### Solving for thickness of a film with (110) faces: the ionisation energy of CdS (zinc blende)

For CdS (zinc blende), we search for the thickness of a film with (110) faces at which the ionisation energy equals 5.925 eV within 0.006 eV. All runs use WC in GPAW 26.7.0. The structures come from a prior relaxation with PBEsol. The set of possible settings consists of 6.2, 10.3, 14.4 and 18.6 Å and nothing in between.

We begin with 10.3 Å. The result is 6.009 eV.

That is too high, and one run does not show which way to go, so we try 6.2 Å. It gives 5.922 eV. We accept this result, since it falls within the tolerance around the target 5.925 eV. The search ends after two runs.